The aim is to find the biaxial strain in the (001) plane at which the minimum optical phonon frequency of HfO2 (P4_2/nmc) reaches 43 cm⁻¹, within 7 cm⁻¹. This is determined with PET-OMAD-S calculations in UPET 0.3.1. Runs are available at 0, +0.75, +1.5 and +2.25 % and at no intermediate or further settings.

A first run at 0 % results in 90 cm⁻¹. With the first run at the edge of the range giving too high a value, the search could only move in one direction. +0.75 % was therefore used next and gave 77 cm⁻¹. Drawing a straight line through the last two points puts the target near +2.71 %. The run at +2.25 %, the nearest available setting, gives 24 cm⁻¹. A straight line through the last two runs reaches the target at about +1.71 %. The nearest available setting is +1.5 %, which gives 61 cm⁻¹. No available setting meets the target. The neighbouring settings +1.5 % and +2.25 % give results on either side of 43 cm⁻¹, both outside the tolerance. +1.5 % comes closest with 61 cm⁻¹, and linear interpolation places the target at about +1.86 %.